Among 11 crystals of space group Imma, a crystal with a bulk modulus of 67.09 GPa (tolerance 6.00 GPa) was sought. Each candidate was calculated in turn with PBE in the unnamed plane-wave code. Values of formation energy for all candidates, taken from previous calculations, were as follows.

```
candidate,formation energy (eV/atom)
ZnCdGeS4,-0.3933
TiNbN2,-1.3441
SnSeS,-0.3523
ScInN2,-0.7273
CrAlCdS4,-0.8502
ScZnGaO4,-2.2965
Cd2AgCCl,0.2694
GaInCdO4,-1.5092
ZrHfSi2S2,-1.1793
La2ZrHfO7,-3.5122
ZrPtS4,-0.8562
```

The candidates were ordered using a trend found in earlier results for crystals of space group Imma: those with a higher formation energy mostly had a lower bulk modulus. The initial candidate, SnSeS, yielded a bulk modulus of 34.15 GPa. Since the value fell short of the target, CrAlCdS4 was chosen for its lower formation energy of -0.8502 eV/atom. The result was 80.63 GPa. By linear estimate, the target corresponded to a formation energy of about -0.7052 eV/atom. ScInN2 was the closest remaining match at -0.7273 eV/atom and gave 178.24 GPa. The rule of thumb failed for ScInN2, whose result moved further from the target. The formation energy was clearly not the only influence, and the search proceeded. To bring the value down, a higher formation energy was needed. ZnCdGeS4, at -0.3933 eV/atom, was calculated and returned 67.39 GPa. This crystal matched the requirement, and the search ended after four runs.